Finding the share of Hg replaced by Mg that gives CdHg3SeS3 (Amm2) the wanted density

For CdHg3SeS3 (Amm2), we search for the share of Hg replaced by Mg that gives a density of 4.44 g/cm³ within 0.20 g/cm³, calculating each setting with PBEsol in VASP. Keep in mind that calculations are available only at 0, 33.3, 66.7 and 100 %, so the answer has to be one of these settings.

A first run at 33.3 % gives 5.83 g/cm³.

Since the result lies above the target and a single run shows no trend, we add a run at 0 %. It gives 7.05 g/cm³.

Fitting a straight line to the last two results suggests 71 %. Rounding to the nearest available setting, we run 66.7 % and get 4.53 g/cm³.

That is close enough to the target of 4.44 g/cm³, and the search ends after three runs.